### How the pressure is chosen to give AgAuPd2 (C2/m) a wanted Fermi velocity

A value of the pressure is looked for at which the Fermi velocity of AgAuPd2 (C2/m) lies within 0.020 ×10⁵ m/s of 5.715 ×10⁵ m/s. The calculations are done in the unnamed code with PBE. The choice of settings is limited, since a run can be set up only at 0, 5, 10 and 15 GPa.

A value of 5.290 ×10⁵ m/s is found in the first run, which is made at 0 GPa.

The first run was made at an end of the range, and the value obtained was too low. Only the settings on one side therefore remain, so 10 GPa is tried next. It gives 5.604 ×10⁵ m/s.

The next setting is found with a straight line through the last two runs, which meets the target at about 13.5 GPa. At 15 GPa, the nearest setting available, a value of 5.703 ×10⁵ m/s is obtained.

The result is close enough to the target, 5.715 ×10⁵ m/s, and no further runs are needed. In total, three runs were made.